We want the mean nearest-neighbour distance of InCuO2 (R-3m) to be 1.911 Å, within 0.001 Å, and vary the thickness of a film with (11-20) faces to get there. The calculations use SevenNet-0 in SevenNet. The available settings are 5, 6.7, 8.4 and 10.1 Å. Runs at other values are not possible.

The first run, at 5 Å, gives 1.899 Å.

First run: extreme setting, value too low. Only the settings on one side remain, so 6.7 Å comes next. Result: 1.910 Å. Since this lies within the tolerance, the setting is accepted and the search ends.